Band gap of WTeSe (P-6m2) as a function of biaxial strain in the (0001) plane

This section describes a search for the biaxial strain in the (0001) plane that brings the band gap of WTeSe (P-6m2) to 0.56 eV, within a tolerance of 0.03 eV. All runs used GLLB-SC in GPAW 26.7.0. All structures were taken from an earlier relaxation with PBE+D3(BJ). Runs could be performed only at 0, +1, +2 and +3 %.

A first run at 0 % gives 0.96 eV. Because the first run was made at an extreme setting and its value came out too high, the search can move in one direction only. With +1 %, the result is 0.78 eV. A straight line through the last two runs reaches the target at about +2.2 %. The nearest available setting is +2 %, which gives 0.62 eV. Moving in the same direction, but further, to +3 %, gives 0.47 eV. The target of 0.56 eV lies between the results for the neighbouring settings +2 % and +3 %, but neither result is within the tolerance. The closest is +2 %, with 0.62 eV. A straight line between the two results reaches the target at about +2.4 %.